Calculations with PBE in the unnamed plane-wave code were used to find at which share of In replaced by Al the Young's modulus of InN (wurtzite) came to 262.47 GPa, within 7.00 GPa. The settings open to the runs were limited to 16.7, 66.7, 83.3 and 100 %.

The first calculation was done at 66.7 % and gave 239.77 GPa. The value fell short of the target, and one run alone gave no direction. A run at 100 % followed and gave 299.00 GPa. A linear estimate from the last two runs put the target at about 79 %, so the next run was at 83.3 %, the closest setting available. It gave 266.49 GPa. Since this lay within the tolerance, the search was complete.